To locate the biaxial strain in the (001) plane that brings the volume per atom of ZnCdTe2 (P-4m2) to 31.867 Å³ (tolerance 0.040 Å³), we carried out a series of PBE calculations with VASP. Calculations are available only at the following settings: -3, -2, -1 and 0 %.

The search started at 0 % with a result of 32.755 Å³. It is known that stretching a crystal usually gives it more volume. As the value so far was too high, the search moved to -1 %, where the result was 32.476 Å³. A straight line through the last two runs reaches the target at about -3.2 %. The nearest available setting, -3 %, gives 31.878 Å³. This agrees with the target of 31.867 Å³ within the tolerance, and the search ends after three runs.